## Control of the share of Sc replaced by Al to set the band gap of Sc3InN4 (Cmmm)

Calculations with optB88-vdW (SIESTA) are used to find the share of Sc replaced by Al that brings the band gap of Sc3InN4 (Cmmm) to 0.78 eV, within 0.05 eV. Calculations are available only at the following settings: 0, 33.3, 66.7 and 100 %.

At 100 %, the initial calculation yields 2.67 eV. An extreme setting was tried first. Its result was too high, which leaves only the settings on one side of it. Of these, 66.7 % is run next and gives 1.84 eV.

From a straight line through the last two runs, the target lies at about 24 %. The run at 33.3 %, the closest available setting, gives 0.94 eV. The last step moved toward the target but not far enough. The next run, at 0 %, gives 0.81 eV. This agrees with the target within the tolerance. The search ends after four runs.

The runs, in chronological order, are summarized in the following table.

```json
[
  {"share replaced (%)": 100, "band gap (eV)": 2.67},
  {"share replaced (%)": 66.7, "band gap (eV)": 1.84},
  {"share replaced (%)": 33.3, "band gap (eV)": 0.94},
  {"share replaced (%)": 0, "band gap (eV)": 0.81}
]
```